## Finding the pressure at which ZnNiSn2 (P-3m1) reaches a set lattice parameter c

I want the pressure that brings the lattice parameter c of ZnNiSn2 (P-3m1) to 4.8937 Å, within 0.0060 Å, and I find it through PBEsol calculations in GPAW. The available settings are 0, 2.5, 5 and 7.5 GPa. I cannot run the calculation at any other value.

I start at 0 GPa, which gives 4.9741 Å. So far the result has been too high. Pressure usually shortens the lattice parameters, which is why I chose 5 GPa for the next run. The result was 4.8957 Å. With that, the target is met and no further runs are needed.